Step by step: reaching a chosen density in Li2Te (antifluorite) by changing the share of Li replaced by Na

Our question is simple to state: what share of Li replaced by Na brings the density of Li2Te (antifluorite) to 3.02 g/cm³, to within 0.02 g/cm³? Calculations with PBEsol in VASP 6.6.1 will tell us. Runs are available at 0, 25, 62.5, 75 and 100 % and at no other settings.

A first calculation at 75 % yields 3.08 g/cm³. Since the value is too high and one run gives no direction, we probe at 100 %. This gives 3.02 g/cm³. That result is close enough to 3.02 g/cm³, and we can stop.